Here's the question. We have 9 crystals of space group P6/mmm. Which one has a maximum zone-centre phonon frequency without LO shift of 150.49 cm⁻¹, within 10.00 cm⁻¹? We calculate the maximum zone-centre phonon frequency without LO shift with rev-vdW-DF2 in CP2K, one candidate at a time. The table lists the mean atomic mass for each candidate. We have those numbers already.

| candidate | mean atomic mass (u) |
|---|---|
| Ti | 48 |
| Ta | 181 |
| BaSn5 | 122 |
| Nb | 93 |
| LaGa2 | 93 |
| LaAg2 | 118 |
| LaYGa4Rh6 | 94 |
| TiB2 | 23 |
| LaYAl4Rh6 | 79 |

Here is a useful trend. Among crystals of space group P6/mmm, when the mean atomic mass is higher, the maximum zone-centre phonon frequency without LO shift is mostly lower. Earlier results show this. We follow it. For Nb, the maximum zone-centre phonon frequency without LO shift is 190.66 cm⁻¹. That's our starting point. The value is too high, so we move to a higher mean atomic mass. We take LaYGa4Rh6 (94 u) and get 313.22 cm⁻¹. The result for LaYGa4Rh6 moved away from the target. That goes against the rule of thumb. So the mean atomic mass isn't all that counts. We keep going. To lower the result, the search moves to a higher mean atomic mass with BaSn5 (122 u), which gives 119.36 cm⁻¹. From the last two points, a straight line gives a mean atomic mass of roughly 118 u. LaAg2 is closest among the rest, at 118 u. We get 145.06 cm⁻¹. That is within the tolerance of the target. So we have found it, after four runs.